At which biaxial strain in the (001) plane does the density of Cr2FeSe2S2 (C2/m) come to 5.14 g/cm³, within 0.01 g/cm³? This is answered with calculations in MACE, using MACE-MPA-0. The available settings are limited to -1.6, -0.8, 0, +0.8 and +1.6 %.

At 0 %, the first run gives 5.08 g/cm³. The current value is too low. From physics, stretching a crystal usually lowers its density. The search therefore moves to -1.6 %. This run gives 5.20 g/cm³. Drawing a straight line through the last two results gives about -0.80 % for the target. The nearest setting available is -0.8 %. It yields 5.14 g/cm³. The result lies within the tolerance. The search took three runs in total.